Among 11 sheets that contain sulfur, we seek one whose electron affinity is 4.05 eV, to within 0.06 eV. Runs in VASP 6.6.1 with HSE03 give the electron affinity candidate by candidate. A prior relaxation with PBE+D3(BJ) supplies the structures used here. The table lists the band gap of every candidate, taken from earlier calculations.

| candidate | form | band gap (eV) |
|---|---|---|
| GaInSeS | 4 layers | 1.44 |
| Bi2S3 | 2 layers | 1.15 |
| MoS2 | parallel, S over S | 2.00 |
| HfSeS | 4 layers | 1.11 |
| Hf2TiSnS8 | single layer | 1.29 |
| SnS2 | single layer | 2.21 |
| TiS2 | single layer | 0.41 |
| GeSeS | 2 layers | 0.34 |
| WS2 | single layer | 2.26 |
| GeSnSe2S2 | single layer | 0.75 |
| Hf2TiS6 | 2 layers | 1.11 |

Among sheets that contain sulfur, earlier results show that a larger band gap mostly goes with a smaller electron affinity. This guides the choice.

The first calculation treats Hf2TiSnS8 and yields 5.53 eV.

That is too high, so the next candidate has a larger band gap: WS2, at 2.26 eV. It gives 3.71 eV.

A straight line through the last two results puts the target at a band gap of about 2.08 eV. Of the remaining candidates, MoS2 comes closest (2.00 eV) and gives 4.03 eV.

The result matches the target of 4.05 eV within the tolerance. This is the crystal the search looks for.